PBE calculations with VASP locate the strain along [001] under uniaxial stress giving ScGaO3 (Pnma) a mean nearest-neighbour distance of 2.015 Å (tolerance 0.001 Å). Calculations are available only at -1.5, -0.75, 0, +0.75 and +1.5 %.

A first calculation at 0 % yields 2.006 Å. Because stretching a crystal usually moves its atoms apart, a value that is too low points to +1.5 %. It gives 2.015 Å. This is within tolerance of the target, and no further runs are needed.